The search covers 16 crystals that contain scandium and stops at one whose maximum zone-centre phonon frequency without LO shift is 221 cm⁻¹, within 20 cm⁻¹. Calculations use SevenNet-l3i5 in SevenNet, one candidate per run.

The table below collects the volume per atom of all candidates, as obtained in earlier calculations.

```
candidate     structure  volume per atom (Å³)
Sc3ZnO            Pm-3m                  16.8
Y2Sc3AlN6          P3m1                  12.1
Sc6BiSb           P-6m2                  23.3
Y2Sc5GaN8        P4/mmm                  12.2
YSc3AlInP6         Pmm2                  19.5
Sc2CdO4             I-4                  17.5
ScAl3O6             R-3                  10.1
Sc2CO               R3m                  14.8
LuScAl2O6        P2_1/c                  11.3
YScInN3            I4mm                  13.2
ScAgF4             R-3m                  13.8
ScH2           fluorite                   9.1
ScAu2       cubic Laves                  19.7
LuScBi2O6          P3m1                  13.9
Sc6AlN7            C2/m                  11.1
ScAl2       cubic Laves                  18.2
```

In crystals that contain scandium, the maximum zone-centre phonon frequency without LO shift is mostly lower when the volume per atom is larger, as earlier results show. The search uses this trend to pick candidates. First calculated is LuScBi2O6. Its maximum zone-centre phonon frequency without LO shift comes out as 515 cm⁻¹. To lower the result, the search moves to a larger volume per atom, choosing ScAl2 (18.2 Å³). Its result is 429 cm⁻¹. Since the value is above the target, a crystal with a larger volume per atom is chosen next. This is ScAu2, at 19.7 Å³, and it gives 208 cm⁻¹. The result is close enough to the target, and the search stops at this crystal.